The biaxial strain in the (001) plane at which IrMoO5 (Amm2) attains a given volume per atom

For IrMoO5 (Amm2), the aim is a volume per atom of 14.2 Å³, within 0.1 Å³, by adjusting the biaxial strain in the (001) plane. Each run is calculated with MACE-MPA-0 in MACE. No settings other than 0, +1.5, +3 and +4.5 % were accessible to the calculations.

A first calculation at +4.5 % gives 14.6 Å³. The value so far is too high. Since stretching a crystal usually gives it more volume, the next setting is +1.5 %, which gives 13.9 Å³. A linear estimate from the last two runs puts the target near +2.8 %. The closest setting available is +3 %, which gives 14.3 Å³. The search thus ends after three runs, the target of 14.2 Å³ being met within the tolerance.

Each run described above appears in the table below, in the order carried out.

\begin{tabular}{lr}
\hline
strain (\%) & volume per atom (Å³) \\
\hline
4.5 & 14.6 \\
1.5 & 13.9 \\
3 & 14.3 \\
\hline
\end{tabular}